Among 10 crystals that contain tin, find one with a band gap of 4.4 eV (tolerance 0.1 eV). Calculations: mBJ in VASP 6.6.1, one candidate per run. All structures had been relaxed with r2SCAN before these runs.

Each candidate's mean atomic mass is known in advance:

| candidate | mean atomic mass (u) |
|---|---|
| Si2GeSnO8 (Imm2) | 31.29 |
| SnC3O8 (C2) | 23.56 |
| Ca4SnPbO8 (P2/m) | 43.87 |
| Hf2SnO6 (Immm) | 63.52 |
| MgZnSn2As4 (I-4) | 78.35 |
| ScAlSnPbO6 (R3) | 49.38 |
| SnPb4S5 (Immm) | 110.78 |
| CaSn2O5 (Cmcm) | 44.69 |
| ZrHf2SnSe8 (I-42m) | 99.89 |
| MgAg2SnTe3S (Cc) | 96.70 |

Among crystals that contain tin, those with a higher mean atomic mass have mostly had a smaller band gap in earlier results. That guides which candidate to try. First up: MgZnSn2As4, giving 1.0 eV. Too low. A lower mean atomic mass should help, so the next candidate is SnC3O8, with a mean atomic mass of 23.56 u. It gives 4.8 eV. A straight line through the last two results puts the target at a mean atomic mass of about 29.33 u. Closest among those left is Si2GeSnO8 (31.29 u), which gives 4.5 eV. It matches 4.4 eV, which ends the search after three runs.